Selecting one of the crystals of four elements by its effective electron mass

The effective electron mass of 15 crystals of four elements is not yet known. One with 1.635 mₑ, within 0.040 mₑ, is wanted. They are calculated one at a time with mBJ in VASP 6.6.1. Before these calculations, all crystal structures had been relaxed with r2SCAN. The candidates and their band gaps from earlier calculations are listed in the table.

| candidate | band gap (eV) |
|---|---|
| LuY2ScO6 (R3) | 5.47 |
| AlIn3Sb2P2 (Cmm2) | 0.72 |
| SrAl2SnO6 (R32) | 1.94 |
| AlGa2In3N6 (Cm) | 2.04 |
| Na2Bi2S3O (Imm2) | 0.63 |
| HfSiGeO6 (P2) | 7.29 |
| YSc2InN4 (Cmmm) | 1.62 |
| Zn4Te2SeS (Pmm2) | 2.17 |
| Zn2GePb2O8 (C2/m) | 1.88 |
| MgZn2CdO4 (Pm) | 2.52 |
| Ca2HgB2O6 (R-3m) | 3.20 |
| K2SnPbF6 (P4/mmm) | 3.18 |
| Tl2AgBiCl6 (Fm-3m) | 2.54 |
| Mg2Zn2CdO5 (R3m) | 1.98 |
| CaMgNCl (I-4m2) | 2.60 |

For crystals of four elements, earlier results link band gap and effective electron mass. A larger band gap usually comes with a larger effective electron mass. The next candidate is chosen on this basis.

AlIn3Sb2P2 goes first and gives 0.102 mₑ.

This is below the target. A candidate with a larger band gap is needed, and LuY2ScO6 (5.47 eV) is chosen. It gives 1.633 mₑ.

This is the crystal sought. The search took two runs.